Goal: find among 10 crystals with the spinel structure a crystal whose minimum direct gap is 2.721 eV, within 0.100 eV. Each candidate was calculated separately with WC in FLEUR MaX-R8.1. All calculations started from structures that had been relaxed with r2SCAN.

The table below gives the known mean atomic mass of each candidate.

| candidate | mean atomic mass (u) |
|---|---|
| Ga2CdO4 | 45.1 |
| La2CdS4 | 74.1 |
| Ga2CdS4 | 54.3 |
| Sc2CdS4 | 47.2 |
| Sc2CdO4 | 38.0 |
| ZnAl2O4 | 26.2 |
| CdAl2O4 | 32.9 |
| MgAl2O4 | 20.3 |
| Lu2CdS4 | 84.4 |
| Na2MoO4 | 29.4 |

Earlier results had shown that, for crystals with the spinel structure, the mean atomic mass and minimum direct gap mostly move in opposite directions, a higher mean atomic mass going with a smaller minimum direct gap. This informed the choice.

A first calculation for Sc2CdS4 gave 0.840 eV. Too low. The next candidate, MgAl2O4, had a lower mean atomic mass of 20.3 u and came out at 5.335 eV. Following a straight line through the last two points, we aimed for a mean atomic mass of about 35.9 u. The nearest remaining crystal, Sc2CdO4 at 38.0 u, gave 2.743 eV. So this was the crystal in question, found after three runs.